Calculations with LAK in VASP, done one candidate at a time, are used to find which of 13 crystals that contain bromine has an effective hole mass of 0.43 mₑ within 0.06 mₑ.

Each candidate's band gap, taken from earlier calculations, is shown in the following table.

```
candidate            structure  band gap (eV)
Sr2CaAsBr3              P4/mmm           1.91
CsMgBr3               P6_3/mmc           5.09
CsBaBr3                   Pnma           4.90
PbBr2                 P4_2/mnm           3.15
CsPbBr3                   Pnma           3.39
Cs4SnPb3Br12             Im-3m           1.95
SrPbPBr                   Pmm2           0.39
CsGeBr3       cubic perovskite           0.99
CsRbSn2Br6              P4/mmm           1.04
CsSnBr3                   Pnma           2.89
Cs4CaPb3Br12             Im-3m           3.13
Cs4GePb3Br12             Im-3m           2.02
CsRbPb2Br6              P4/mmm           2.40
```

The choice is guided by earlier results for crystals that contain bromine: those with a larger band gap mostly have a larger effective hole mass.

Starting with CsBaBr3 gives 1.84 mₑ. Too high a value calls for a smaller band gap. The candidate Sr2CaAsBr3, with 1.91 eV, is calculated next and gives 0.43 mₑ. That value meets the target of 0.43 mₑ, so this crystal is the one looked for.